This section describes a search among 8 point defects in crystals that contain cadmium for a defect formation energy of 3.679 eV (tolerance 0.200 eV). Candidates were calculated sequentially with SevenNet-0 in SevenNet 0.13.0.

The following table lists, for each candidate, the outward shift of the neighbours established in earlier calculations.

| candidate | crystal structure | defect | mean outward shift of neighbours (Å) |
|---|---|---|---|
| Zn6Cd2SeS7 | P3m1 | Cd vacancy (next to 3 S and 1 Se), cell of 47 atoms | -0.27 |
| ZnCdTe2 | P-4m2 | Te-on-Cd antisite, cell of 32 atoms | 0.12 |
| CdHgS2 | R3m | Cd vacancy, cell of 27 atoms | -0.19 |
| Cd3Hg3Te4Se2 | P3m1 | Hg vacancy (site 3 of 3), cell of 35 atoms | -0.32 |
| ZnAl3GaCdO8 | R3m | Al vacancy, cell of 27 atoms | 0.20 |
| RbCdF3 | cubic perovskite | Cd vacancy, cell of 39 atoms | 0.14 |
| NaCd3 | Fm-3m | Cd vacancy (next to 8 Cd), cell of 31 atoms | -0.24 |
| MgCdF4 | Cmmm | F vacancy (4-fold site), +1.5% biaxial strain in the (010) plane, cell of 23 atoms | 0.13 |

Earlier results for point defects in crystals that contain cadmium show that those with a larger outward shift of the neighbours mostly have a higher defect formation energy, and this trend was used to guide the choice of candidates. The first candidate is the Cd vacancy in NaCd3, for which the defect formation energy comes out at 0.629 eV. Being below the target, this result points to a larger outward shift of the neighbours. The F vacancy in MgCdF4, with 0.13 Å, was therefore calculated next and gives 3.887 eV. A straight line through the last two results puts the target at an outward shift of the neighbours of about 0.11 Å. Of the remaining candidates, the Te-on-Cd antisite in ZnCdTe2 comes closest (0.12 Å), and it gives 1.411 eV. The search ended without success. Judging from the values already computed and from the rule by which candidates were chosen, a suitable crystal would have its outward shift of the neighbours in the range 0.12 Å to 0.13 Å. No remaining candidate meets this condition. Of those calculated, the F vacancy in MgCdF4 came closest, at 3.887 eV.